We want to know at which biaxial strain in its plane the band gap of In2SeS (single layer) comes to 1.435 eV, allowing a deviation of 0.010 eV. Calculations with PBE in VASP give the answer. Calculations are available at 0, +0.5, +1 and +1.5 % and at no other settings.

At 0 %, the first run gives a value of 1.511 eV. The first run used a setting at one end of the range, and its value came out too high. Only settings on one side remain, so the next run uses +1 %. It gives 1.349 eV. A linear estimate from the last two runs puts the target near +0.47 %. The nearest setting we can use is +0.5 %. It gives 1.429 eV. That is close enough to 1.435 eV, and no further runs are needed.

The runs discussed above are gathered in the following table, listed in the order they were carried out.

| strain (%) | band gap (eV) |
|---|---|
| 0 | 1.511 |
| 1 | 1.349 |
| 0.5 | 1.429 |